**Choice of a crystal with a prescribed effective electron mass from crystals that contain tin**

This section looks among 12 crystals that contain tin for one whose effective electron mass lies within 0.020 mₑ of 0.392 mₑ. Each candidate was calculated in turn with PBEsol in the unnamed plane-wave code.

I list below the band gap of the candidates, as known from earlier calculations.

| candidate | band gap (eV) |
|---|---|
| Si3SnO8 (P2) | 3.75 |
| ThPtSn (half-Heusler) | 0.68 |
| Al4SiSnO10 (Amm2) | 3.72 |
| MgCdSn2P4 (I-4) | 0.85 |
| SiGe4SnN8 (C2/m) | 1.45 |
| Si3GeSn4O16 (Immm) | 1.75 |
| ZrTiSnPbO6 (R3m) | 2.04 |
| GeSnO4 (P6_3mc) | 2.03 |
| Sr2ZrSnO6 (Amm2) | 2.67 |
| MgZnSnO3 (P3m1) | 0.76 |
| Be2SiSnP4 (I-4) | 0.76 |
| Cs2SnF6 (Fm-3m) | 5.78 |

For crystals that contain tin, earlier results indicate that the effective electron mass is mostly larger where the band gap is larger. I chose the candidates accordingly.

A first calculation for GeSnO4 gave 0.293 mₑ. This is too low, so I turned to a crystal with a larger band gap: Sr2ZrSnO6, whose band gap is 2.67 eV. It gave 0.324 mₑ. A straight line through the last two results put the target at a band gap of about 4.07 eV. Of the remaining candidates, Si3SnO8 came nearest (3.75 eV) and gave 0.361 mₑ. As the result was below the target, the next candidate needed a larger band gap. Cs2SnF6, with 5.78 eV, gave 0.705 mₑ. The search ended without a match. From the results so far and the rule that guided the search, the wanted crystal should have a band gap between 3.75 eV and 5.78 eV, yet none of the untried candidates falls in that range. The closest result was that of Si3SnO8, at 0.361 mₑ.